Tuning the lattice parameter c of SiGe3S8 (C2) by share of Ge replaced by Sn

For SiGe3S8 (C2), the question was at which share of Ge replaced by Sn its lattice parameter c would equal 8.4268 Å, to within 0.0300 Å. Runs with PBE in GPAW 26.7.0 were made to answer it. Runs were possible at 0, 33.3, 66.7 and 100 % and at no intermediate or further settings.

The search began at 0 %, which gave 8.3383 Å. At the outermost setting the value was too low. This left the settings on one side only, and of these 33.3 % was taken next. It gave 8.4974 Å. For 0 % and 33.3 %, two neighbouring settings, the results enclosed the target of 8.4268 Å without either coming within the tolerance. I therefore recorded 33.3 % as the closest, with 8.4974 Å. Along a straight line between the two results, the target was reached at about 19 %.